The question is simple: for which strain along [111] under uniaxial stress does the volume per atom of Co3InN (Pm-3m) come to 11.48 Å³, within a margin of 0.01 Å³? Calculations with PBE in GPAW supply the answer. Any answer has to come from a short list, since runs are available at -2, -1, 0, +1 and +2 % and nowhere in between.

A first calculation at 0 % comes out at 11.44 Å³.

Because stretching a crystal usually gives it more volume, a value that is too low points towards +1 %. Running that setting yields 11.48 Å³. That lies within the tolerance, and no further runs are needed.